For ZnPt (P4/mmm), the maximum zone-centre phonon frequency without LO shift should reach 218.8 cm⁻¹, give or take 1.0 cm⁻¹. The setting varied is the pressure, and each run uses PBE in GPAW 26.7.0. Runs are available only at the following settings: 0, 3, 6, 9 and 12 GPa.

The search starts at 0 GPa, which gives 189.2 cm⁻¹.

A first run at the edge of the range gave too low a value. There is nothing further out to try, so the search moves inward to 6 GPa, which yields 206.5 cm⁻¹.

Drawing a straight line through the last two results puts the target near 10.3 GPa. The closest setting on offer is 9 GPa, and it gives 214.2 cm⁻¹.

From a straight line through the two latest results, the target should be reached at roughly 10.8 GPa. At 12 GPa, the nearest setting available, the result is 221.5 cm⁻¹.

Between 9 GPa and 12 GPa there is no available setting, and neither of them comes within the tolerance of the target. The target, 218.8 cm⁻¹, still lies between their two results. The closer of the pair is 12 GPa, at 221.5 cm⁻¹, and a straight-line estimate places the target at about 10.9 GPa.